Which of 12 crystals of space group Cmc2_1 has a band gap of 1.143 eV, to within 0.100 eV? We calculate the band gap one candidate at a time with r2SCAN in GPAW.

Here are the volumes per atom of the candidates, from calculations done before.

```
candidate,volume per atom (Å³)
Cs2S3,35.0
Li2GeS3,20.6
TaInO4,12.9
ScTaO4,12.6
La3AlO6,15.6
Na2Se3,24.7
Si3Ge2C,16.9
Na6ZnSe2S2,22.8
Cs2Se3,38.9
GeSnSe2,26.0
Cs2Te3,46.7
BaSrCuP2,27.4
```

Among crystals of space group Cmc2_1, a larger volume per atom has in earlier results mostly gone with a smaller band gap, and we use this to pick the next candidate.

1. First we calculate Li2GeS3 and obtain 2.807 eV.
2. Too high, so we pick a larger volume per atom. For Cs2S3, with 35.0 Å³, we get 1.662 eV.
3. Linear estimation from the last two results points to a volume per atom of about 41.5 Å³. Next is Cs2Se3, closest at 38.9 Å³, giving 1.049 eV.

So this is the crystal that matches the target of 1.143 eV, and the search ends.